Searching crystals that contain tin for a crystal with a target formation energy

Among 11 crystals that contain tin, I searched for one whose formation energy is −2.69 eV/atom to within 0.10 eV/atom. Each candidate was calculated separately with SevenNet-0 in SevenNet.

From earlier calculations I already have the volume per atom for every candidate, as shown in the following table.

```
candidate	structure	volume per atom (Å³)
Zn2GeSnAs4	Ama2	25.0
Ba4Sn3PbO12	Im-3m	15.1
Ba2SnPbO6	P4/mmm	15.6
MnWSn	P6_3/mmc	17.0
SiSn3O8	Pmmm	11.5
Ca2TiSnO6	I4/m	12.2
Zr3SnPb2O9	P-3m1	15.0
SnSiO4	I-4	19.0
Sn2PbTe2Se	P3m1	32.0
Zr2TiSnO8	I-4m2	13.2
Ge2Sn2TeSe3	P4/mmm	26.5
```

To choose among the candidates, I rely on earlier results for crystals that contain tin, which show that those with a larger volume per atom mostly have a higher formation energy.

1. Starting candidate: Ba2SnPbO6, result −1.97 eV/atom.
2. The result is above the target. Next came Ca2TiSnO6, with a smaller volume per atom of 12.2 Å³, which gave −2.69 eV/atom.

With this result inside the tolerance, I have found the crystal, after two runs.